Aim of this series: the biaxial strain in the (10-10) plane giving NiTe2 (CdI2 type) a Fermi velocity of 6.154 ×10⁵ m/s within 0.010 ×10⁵ m/s, found from runs with r2SCAN+rVV10 in VASP 6.6.1. The calculations started from structures already relaxed with PBE+D3(BJ). Settings available for the runs: -1.5, -0.75, 0, +0.75 and +1.5 %. Nothing in between could be run.

Started at 0 %. Result: 6.222 ×10⁵ m/s. Too high. With only one point the direction was not known, so a second run followed at +1.5 %, giving 6.065 ×10⁵ m/s.

Fitting a straight line to the last two runs gave about +0.65 %. The closest setting on hand, +0.75 %, was run next and gave 6.149 ×10⁵ m/s. The search ended here, since the result was inside the tolerance. Total: three runs.